Finding a crystal with a target Fermi velocity among crystals with the bcc structure

The task is to find which of 14 crystals with the bcc structure has a Fermi velocity of 4.4 ×10⁵ m/s, within 0.5 ×10⁵ m/s. The Fermi velocity is calculated for one candidate at a time with WC in Quantum ESPRESSO 7.5. We start from the volume per atom of the candidates, taken from earlier calculations and collected in the table below.

<table>
<tr><th>candidate</th><th>volume per atom (Å³)</th></tr>
<tr><td>In</td><td>25.9</td></tr>
<tr><td>Cs</td><td>110.7</td></tr>
<tr><td>Rb</td><td>88.2</td></tr>
<tr><td>Ni</td><td>10.5</td></tr>
<tr><td>Na</td><td>37.0</td></tr>
<tr><td>Fe</td><td>10.9</td></tr>
<tr><td>Sn</td><td>26.2</td></tr>
<tr><td>Co</td><td>10.6</td></tr>
<tr><td>K</td><td>69.4</td></tr>
<tr><td>Ti</td><td>16.6</td></tr>
<tr><td>Nb</td><td>17.6</td></tr>
<tr><td>V</td><td>13.0</td></tr>
<tr><td>Ta</td><td>17.8</td></tr>
<tr><td>W</td><td>15.8</td></tr>
</table>

Earlier results for crystals with the bcc structure show that those with a larger volume per atom mostly have a higher Fermi velocity. This guides which candidate to try next.

First up is In, with a result of 15.1 ×10⁵ m/s. The target lies below this result, so the search continues with Ni, which has a smaller volume per atom of 10.5 Å³. It yields 2.6 ×10⁵ m/s. A linear estimate based on the last two results points to a volume per atom of about 12.7 Å³. The nearest candidate still available is V, with 13.0 Å³. It gives 4.1 ×10⁵ m/s. Its result is within the tolerance, so the search stops here with this crystal as the answer.